**Worked example: tuning the band gap of LiBiO3 (R-3c) through the pressure**

Suppose we need LiBiO3 (R-3c) with a band gap of 1.16 eV, within 0.01 eV. Which pressure achieves this? Calculations with r2SCAN in VASP will tell. Calculations are available only at the following settings: 0, 2.5, 5 and 7.5 GPa.

At 0 GPa, the first result is 1.00 eV.

Here the first result is too low, and it came from an extreme setting. That leaves settings on one side only. Taking 5 GPa next, we obtain 1.16 eV. Here the result meets the target within the tolerance, and the search is complete after two runs.